Among 15 crystals that contain aluminium, we seek one with an effective hole mass of 0.530 mₑ within 0.020 mₑ. The calculations use AK13 as implemented in VASP 6.6.1, one candidate at a time. The crystal structures were relaxed beforehand with r2SCAN.

For each candidate, the minimum direct gap is known from previous calculations. These values are shown below.

| candidate | structure | minimum direct gap (eV) |
|---|---|---|
| ScAl2GaN4 | P2/m | 2.45 |
| Al2TeSe4 | I4/m | 2.36 |
| AlGa2As2P | Imm2 | 2.31 |
| Al7Sb2As2P3 | R3m | 1.55 |
| Al2AgAuO4 | P-6m2 | 2.56 |
| AlGa3InAs5 | R3m | 0.96 |
| SrAl2C2 | P-3m1 | 2.09 |
| Al4Cu4Se7S | Imm2 | 1.89 |
| AlIn2Sb2P | P3m1 | 0.30 |
| AlGaIn2Sb4 | R3m | 0.35 |
| ZnAlSbTe | R3m | 2.14 |
| AlGa3InN5 | R3m | 1.47 |
| AlGa3InSb5 | R3m | 0.38 |
| AlGa3InP5 | R3m | 2.04 |
| CaAl2C2 | P-3m1 | 2.49 |

In earlier results for crystals that contain aluminium, a larger minimum direct gap usually accompanies a larger effective hole mass. Candidates are chosen with this in mind.

1. The first candidate is AlGa3InP5. Its effective hole mass comes out as 0.424 mₑ.
2. Since the value is below the target, we try AlGa2As2P, with a larger minimum direct gap of 2.31 eV. This gives 0.284 mₑ.
3. The result for AlGa2As2P moved away from the target, against the rule of thumb. The minimum direct gap is therefore not the only factor. The search continues. Since the value is below the target, we try CaAl2C2, with a larger minimum direct gap of 2.49 eV. This gives 0.534 mₑ.

The search is complete after three runs, as this crystal meets the target within the tolerance.